At which biaxial strain in the (111) plane does the volume per atom of Ir (fcc) reach 14.939 Å³, within 0.020 Å³? Calculations with LAK in VASP 6.6.1 answer this. The available settings are -0.75, 0, +0.75 and +1.5 %. No others can be used.

A first run at 0 % gives 14.620 Å³. A value that is too low calls for a change of setting. Since stretching a crystal usually gives it more volume, the change went toward +1.5 %. This gave 14.949 Å³. This is close enough to the target of 14.939 Å³. The search stops here.